**Finding the pressure that gives CdHgTeS (R3m) its wanted mean nearest-neighbour distance**

This search targets a mean nearest-neighbour distance of 2.597 Å, within 0.001 Å, for CdHgTeS (R3m). The variable is the pressure, and PBEsol calculations in VASP supply each value. We restrict the runs to 0, 0.5, 1 and 2 GPa, and no intermediate settings are computed.

The first run, at 0 GPa, gives 2.613 Å.

The search now has a value that is too high. Because pressure usually brings the atoms closer together, it turns to 0.5 GPa, and this run produces 2.605 Å.

A linear estimate places the target at about 1.00 GPa. Taking the nearest available setting, 1 GPa, we obtain 2.597 Å.

This meets the target of 2.597 Å within the tolerance, so no further runs are needed.